**Finding the share of Se replaced by S at which Cd5PbTeSe5 (Cm) reaches a chosen lattice parameter a**

Calculations with PET-OMat-S+D3(BJ) in UPET are used to find out which share of Se replaced by S brings the lattice parameter a of Cd5PbTeSe5 (Cm) to 14.721 Å, to within 0.020 Å. Calculations can only be carried out at the following settings: 0, 40, 60, 80 and 100 %.

Starting at 100 %, the calculated value is 14.537 Å.

Since the first result was too low and it came from the setting at the very end of the range, the search had to move in the only direction left. This led to 80 %, which gave 14.594 Å.

A linear estimate from the last two runs gives about 35 %. The next run is therefore made at 40 %, the nearest available setting, and gives 14.813 Å.

The last two results suggest, using a straight line, that the target lies at about 57 %. The run at 60 %, the nearest available setting, gives 14.731 Å.

With this value inside the tolerance, the search is finished.